Search over pressure for a target volume per atom in HfN (rock salt)

Task for HfN (rock salt): tune the pressure until the volume per atom hits 11.0 Å³, within 0.1 Å³. All runs use MACE-MPA-0 in MACE 0.3.16. The setup allows runs at 0, 5, 10 and 20 GPa and at no other settings.

At 0 GPa the calculation returns 11.6 Å³. The value so far is too high. Since pressure lowers the volume per atom, the next run moves to 10 GPa, which gives 11.3 Å³. From the last two runs a straight line gives roughly 20.0 GPa. We take 20 GPa as the nearest setting. Result: 11.0 Å³. The result falls within the tolerance, and the search ends.